Find the biaxial strain in the (001) plane for which the minimum direct gap of Ga2O3 (C2/m) equals 1.988 eV, within 0.020 eV. The calculations use PBE and run in VASP 6.6.1. Only the following settings can be computed: 0, +1, +2 and +3 %.

We start at +1 %. The result is 1.839 eV. This is too low. One run does not show which way to go. So a second run is made at 0 %. It gives 1.988 eV. That is within the tolerance, and no further run is needed.